The aim is to find the strain along [100] under uniaxial stress at which Bi3Sb (Cm) has a mean nearest-neighbour distance of 3.0415 Å to within 0.0004 Å. Each run is a PBE calculation in GPAW 26.7.0. Calculations are available only at 0, +0.75, +1.5 and +2.25 %.

Starting from 0 % gives 3.0468 Å.

Too high a value from the first run, made at the outermost setting, leaves one side to search. Running +1.5 % next yields 3.0415 Å. With the result this close to 3.0415 Å, within the tolerance, no further runs are needed. The search took two runs.